### Selecting a crystal with a target refractive index from crystals that contain rubidium

This section seeks, among 11 crystals that contain rubidium, a crystal whose refractive index equals 1.455 to within 0.030, with each candidate calculated in turn using PBE as implemented in VASP.

As a starting point, the table below collects the minimum direct gap of each candidate, as obtained in earlier calculations.

\begin{tabular}{lr}
\hline
candidate & minimum direct gap (eV) \\
\hline
Rb3NbO8 (I-42m) & 2.966 \\
CsRb3I2Br2 (I4/mmm) & 3.833 \\
RbBrO3 (R3m) & 4.029 \\
CsRb3Br2F2 (I4/mmm) & 4.140 \\
RbLiSO4 (P6\_3) & 5.388 \\
RbScZnN2 (P-4m2) & 1.860 \\
RbNaH2O2 (Pm) & 2.514 \\
RbIO4 (I4\_1/a) & 2.483 \\
Rb2HfF6 (P-3m1) & 7.128 \\
Rb2TiF6 (P-3m1) & 4.856 \\
RbNaTa2O6 (P4/mmm) & 2.296 \\
\hline
\end{tabular}

For crystals that contain rubidium, earlier results indicate that a larger minimum direct gap mostly comes with a lower refractive index. This relation is used to direct the search.

The search begins with RbLiSO4, whose refractive index comes out as 1.501. Since this is too high, a crystal with a larger minimum direct gap is taken next: Rb2HfF6, with a minimum direct gap of 7.128 eV, which gives 1.456. The search therefore ends with this crystal, which matches the target of 1.455 after two runs.